For TaNbW2 (F-43m), I look for the pressure that brings the density to 16.445 g/cm³, with a tolerance of 0.040 g/cm³. Each run is a PW91 calculation in GPAW. The settings at which I am able to carry out runs are 0, 3, 6 and 12 GPa.

The first run, at 0 GPa, gives 15.717 g/cm³. My result is too low at this point. Since pressure raises the density, the next setting should be 3 GPa. It gives 15.909 g/cm³. The linear estimate from the last two runs puts the target at about 11.4 GPa. The nearest setting I can use is 12 GPa, and there I get 16.448 g/cm³. The result is close enough to the target, so I end the search after three runs.